The task is to find, among 8 crystals that contain arsenic, a crystal with an effective hole mass of 0.17 mₑ. The tolerance is 0.01 mₑ. The calculations use PBEsol+D3(BJ) in SIESTA, one candidate at a time. All structures had already been relaxed with PBEsol. This is a different method from the one used for the values. The minimum direct gap of every candidate is known from earlier calculations. It is shown below.

```
candidate    structure  minimum direct gap (eV)
Al3Ga5As4P4        R3m                     1.05
Al2GaIn2As5        R3m                     0.33
Al2GaAsP2        I-4m2                     1.64
Al3GaInAs5        Imm2                     1.02
AlInAs2          P-4m2                     0.75
GaAlAs2          P-4m2                     1.10
Si2As2O         Cmc2_1                     1.26
AlBAs2           P-4m2                     0.71
```

Within crystals that contain arsenic, crystals with a larger minimum direct gap mostly show a larger effective hole mass. This comes from earlier results. It guides which candidate we try.

First, Al3Ga5As4P4 is calculated. Its effective hole mass is 0.23 mₑ.

Since the result is too high, the next candidate has a smaller minimum direct gap. It is AlInAs2, whose minimum direct gap is 0.75 eV. The calculation gives 0.12 mₑ.

A linear estimate from the last two results points to a minimum direct gap of about 0.89 eV. The closest remaining candidate is Al3GaInAs5, with 1.02 eV. Its result is 0.17 mₑ.

With 0.17 mₑ, Al3GaInAs5 lies within the tolerance. The search ends after three runs.